Which of 12 crystals of space group Pm-3 has an elastic constant C44 of 97 GPa, within 1 GPa? The elastic constant C44 is calculated with PET-OMAD-S in UPET, one candidate at a time.

For each candidate, the volume per atom is known from earlier calculations:

```
candidate  volume per atom (Å³)
Nb6BiSb                    18.3
AgPtMo6                    15.3
Ta6AlPt                    16.9
GaMo6Bi                    15.9
Ta6GaPt                    16.8
InMo6As                    15.5
CuPtMo6                    14.8
PtMo6Si                    14.8
Nb6AlP                     16.3
PtRhMo6                    15.1
AlPtW6                     15.3
TiPtMo6                    15.4
```

For crystals of space group Pm-3, earlier results link a larger volume per atom to lower values of elastic constant C44 in most cases, which guides the choice of candidate. For GaMo6Bi, the first candidate, the elastic constant C44 is 90 GPa. That is too low, so a crystal with a smaller volume per atom comes next: InMo6As, with 15.5 Å³. It gives 96 GPa. Being close enough to 97 GPa, this crystal ends the search.